Adjusting the strain along [100] under uniaxial stress to reach a target density in Ti3Ta2Al11 (P4mm)

Our goal is a density of 5.275 g/cm³ for Ti3Ta2Al11 (P4mm), within 0.004 g/cm³, and the setting we can change is the strain along [100] under uniaxial stress. We find it by running PBEsol calculations in VASP. Before we look for an answer, keep in mind that calculations can only be run at a fixed set of settings, namely 0, +1.2, +2.4 and +3.6 %.

We begin at 0 %. This first run gives 5.329 g/cm³.

Let us use what we know from physics. The current value is too high, and stretching a crystal usually lowers its density. That points us toward +1.2 %, and the calculation gives 5.302 g/cm³.

The last two runs define a straight line, and that line reaches the target near +2.4 %. The closest setting on offer is +2.4 %. It gives 5.273 g/cm³.

We have reached 5.275 g/cm³ within the tolerance, and the search ends here.